## Finding the pressure that gives BP (zinc blende) a set density

Task: find the pressure at which the density of BP (zinc blende) reaches 3.10 g/cm³ within 0.02 g/cm³, using PBEsol calculations in ABINIT. Only the settings 0, 5, 10 and 20 GPa are available for runs.

First, at 0 GPa, the result is 3.00 g/cm³.

So far the value is too low, and pressure raises the density. This points to 5 GPa, giving 3.09 g/cm³.

This lies within the tolerance. Done after two runs.